We searched 11 crystals of space group R3m for a minimum optical phonon frequency of 41.9 cm⁻¹ (tolerance 1.0 cm⁻¹), calculating one candidate after another with PET-OMat-S in UPET 0.3.1. For each candidate, the bulk modulus from earlier calculations is as follows:

```
candidate   bulk modulus (GPa)
SrZrPd2Bi2                  57
Y2Sc4GaN7                  180
CdPbTeSe                    46
Ga4SbAsP2                   59
CoSnSb2                     48
CdHgS2                      51
SiGe3C                      81
Y3AlInN5                   162
ScTaPd2Ge2                 130
Al5Sb4As                    51
Mn2NiAuBi2                  75
```

Going by earlier results for crystals of space group R3m, candidates with a higher bulk modulus should mostly have a higher minimum optical phonon frequency, so the choice is made on that basis.

For Mn2NiAuBi2, the first candidate, the minimum optical phonon frequency is 46.2 cm⁻¹. Above the target, hence a lower bulk modulus: Ga4SbAsP2, with 59 GPa, gives 42.0 cm⁻¹. So this is the one, and the search is complete after two runs.